For K2NaAlF6 (Fm-3m), the static permittivity should be 7.07, within 0.08. Which biaxial strain in the (111) plane gives this? PBEsol calculations in the unnamed plane-wave code are used to find out. The choice of setting is limited to -2, -1, 0, +1 and +2 %.

We begin at +2 % and get 8.36. Run one used an end setting and came out too high. That leaves settings on one side only. Next is 0 %, which gives 7.42. A straight line through the last two runs reaches the target at about -0.7 %. The nearest available setting is -1 %. It gives 7.10. That is close enough. The search took three runs.